# Finding the pressure that gives Ca2TiVO6 (P4/mmm) a chosen mean nearest-neighbour distance

Calculations with CHGNet 0.3.0 in the chgnet package are used to find the pressure at which the mean nearest-neighbour distance of Ca2TiVO6 (P4/mmm) comes to 2.066 Å, within 0.001 Å. For this question the available settings are 0, 1.5, 3, 4.5 and 6 GPa. No other values can be computed.

A first run is made at 1.5 GPa. It gives 2.076 Å. Here the value is too high, and pressure usually brings the atoms closer together. This points to 3 GPa as the next setting, which yields 2.071 Å. Following a straight line through the last two runs, the target lies near 4.5 GPa. The next run uses 4.5 GPa, the nearest setting, and gives 2.066 Å. This meets the target of 2.066 Å within the tolerance, and no further runs are needed.